# Finding the biaxial strain in the (10-10) plane that gives Ba2Cu2AsP (P-6m2) a target density

We search for the biaxial strain in the (10-10) plane that brings the density of Ba2Cu2AsP (P-6m2) to 5.868 g/cm³ ± 0.020 g/cm³. All runs use PET-OMAD-S in UPET. The available settings are -3, -1.5, 0, +1.5 and +3 %. No other settings can be run.

First run: 0 %, giving 5.987 g/cm³. The value so far is too high. Since stretching a crystal usually lowers its density, the next setting is +1.5 %. It gives 5.856 g/cm³. That is close enough to 5.868 g/cm³. No further runs are needed. For exactly 5.868 g/cm³, interpolation between runs gives a setting of about +1.36 %.